This search targets a minimum direct gap of 2.481 eV (within 0.004 eV) for ScB5N6 (R32), varying the pressure. All runs use PBE+D3(BJ) in VASP. Runs can be performed at 0, 0.5, 1 and 1.5 GPa, but not at any intermediate setting.

A first run at 0 GPa gives 2.428 eV. Our first choice was an extreme setting, and its result was too low. All remaining candidates therefore lie on one side, and 0.5 GPa comes next, with a result of 2.481 eV. This is within the tolerance, so the search ends here after two runs.